The question here is at which biaxial strain in the (001) plane the volume per atom of VWO5 (Pmn2_1) reaches 12.38 Å³, within 0.03 Å³. It is answered with PBEsol calculations in VASP. Calculations for this entry are available only at -2.4, -1.2, 0, +1.2 and +2.4 %.

The opening run is made at -1.2 % and comes out at 12.46 Å³.

The value so far is too high, and since stretching a crystal usually gives it more volume, the next setting to try is -2.4 %, which gives 12.29 Å³. This search does not end in a match. The results for the neighbouring settings -2.4 % and -1.2 % lie on either side of the target of 12.38 Å³, each outside the tolerance. The nearer is -1.2 % at 12.46 Å³. By linear interpolation, the target corresponds to about -1.8 %.